Our goal is a crystal with a mean nearest-neighbour distance of 2.239 Å, allowing 0.010 Å either way. There are 14 crystals that contain zirconium to choose from, and each calculation, done with rigid-ion Morse in LAMMPS 22 Jul 2025, covers one of them. We already know the mean atomic mass of every candidate, as listed below.

```
candidate   structure  mean atomic mass (u)
ZrTiGe2O8        Immm                  34.4
ZrGeO4         P2_1/c                  38.0
SrZrAl2O6        Imm2                  32.9
ZrSi3O8          P3m1                  25.3
ZrSiO4         P4/mmm                  30.6
SrZrO3           Imma                  45.4
SrCa2Zr3O9     P4/mmm                  39.0
ZrO2             C2/m                  41.1
ZrTiO4           Cmmm                  33.8
Ba2Zr7O16         R-3                  46.8
Sc2ZrSiO7      Cmc2_1                  29.2
ZrSi2SnO8        Pmmm                  32.8
BaSrZr2O6        Pmma                  50.3
Zr2SiGeO8        Imm2                  34.3
```

This trend holds for crystals that contain zirconium in earlier results: a higher mean atomic mass mostly comes with a larger mean nearest-neighbour distance. It helps us decide which candidate to try.

As a first try we take ZrGeO4. The calculated mean nearest-neighbour distance is 1.911 Å. Being below the target, the result points to a higher mean atomic mass. For BaSrZr2O6 (mean atomic mass 50.3 u), the calculation gave 2.236 Å. This crystal fits the target, and the search is done.